Among 10 crystals that contain niobium, a crystal with a volume per atom of 11.967 Å³, within 0.300 Å³, was sought. Candidates were calculated one after another with r2SCAN in the unnamed code. For all candidates, the mean atomic mass had been known in advance:

| candidate | mean atomic mass (u) |
|---|---|
| NbPSe (Immm) | 67.6 |
| Nb4C3N (Pm-3m) | 52.7 |
| NbAl5Ir2 (I4/mmm) | 76.5 |
| Ta2NbGe3 (P-3m1) | 112.1 |
| NaLi3Nb4O12 (C2) | 30.4 |
| Li2NbSbO6 (R-3) | 32.5 |
| NbPdSi (P-62m) | 75.8 |
| Zr2NbCN2 (P3m1) | 52.6 |
| NbVSi2 (Pmmm) | 50.0 |
| Ti2Nb (Cmcm) | 62.9 |

The choice of candidates followed earlier results for crystals that contain niobium, in which a higher mean atomic mass mostly came with a larger volume per atom.

The search started with NbAl5Ir2, for which the result was 14.893 Å³. This was too high, so a crystal with a lower mean atomic mass came next: Zr2NbCN2, with 52.6 u. It gave 11.862 Å³. This crystal was the one sought, and no further candidates were examined.